**Adjustment of share of Pt replaced by Pd to reach a target lattice parameter c in CoNiPt2 (Cmmm)**

The search concerns CoNiPt2 (Cmmm) and asks which share of Pt replaced by Pd brings its lattice parameter c to 2.6959 Å, within 0.0010 Å. The answer is obtained from PET-OMat-S calculations in UPET 0.3.1. Calculations are available only at 0, 25, 50, 75 and 100 %.

A first calculation at 50 % yields 2.6927 Å. The value lies below the target, but with only one point the direction in which to proceed is undetermined. A run at 100 % gives 2.6880 Å. A straight line through the two most recent results suggests the target near 16 %. The closest available setting is at 25 %, and there the value is 2.6977 Å. The target of 2.6959 Å lies between the results for 25 % and 50 %, which are neighbouring settings, but neither result is within the tolerance. The closer of the two is 25 %, with 2.6977 Å. Linear interpolation between the two results reaches the target at about 34 %.

The following table gives all runs in the order in which they were made.

| share replaced (%) | c (Å) |
|---|---|
| 50 | 2.6927 |
| 100 | 2.6880 |
| 25 | 2.6977 |